The task is to find the biaxial strain in the (001) plane at which the volume per atom of Si4GeC3 (P-43m) reaches 12.331 Å³, to within 0.020 Å³. Calculations with PBEsol in the unnamed plane-wave code are used to answer it. For this study, calculations are possible at -1.6, -0.8, 0, +0.8 and +1.6 % and at no other setting.

At 0 % the result is 12.588 Å³. With the current result too high, the search moves to −1.6 %, because stretching a crystal usually gives it more volume. The new value is 12.341 Å³. The result is within tolerance of the target of 12.331 Å³, and the search closes here.